The question is which strain along [001] under uniaxial stress brings the volume per atom of GaAlAs2 (P-4m2) to 22.582 Å³, within 0.010 Å³. It is answered with GFN1-xTB in tblite 0.8.0. Values are available at -3.6, -2.4, -1.2 and 0 %. Other settings have no entries.

The search begins at 0 %, with a result of 22.809 Å³. So far the result is too high. We know that stretching a crystal usually gives it more volume. This points to -1.2 %, which gives 22.727 Å³. Drawing a straight line through the last two results puts the target near -3.3 %. The closest setting we can use is -3.6 %. The result is 22.587 Å³. This matches the target of 22.582 Å³ within the tolerance. The search stops after three runs.